Tuning the Young's modulus of ScN (rock salt) by share of Sc replaced by Al

Question: at which share of Sc replaced by Al does the Young's modulus of ScN (rock salt) come to 409 GPa, within 2 GPa? I answer it with PBEsol calculations in GPAW. Runs are possible at 0, 25, 50, 75 and 100 % only.

I start at 100 %. It gives 531 GPa. I started at one end of the available settings and the value was too high. Every remaining setting lies on one side. With 75 % the value is 463 GPa.

The last two points, joined by a straight line, put the target near 55 %. Closest available: 50 %. It gives 427 GPa. The last step went the right way, only not far enough. At 25 % the result is 409 GPa. That meets the target of 409 GPa, and I end the search.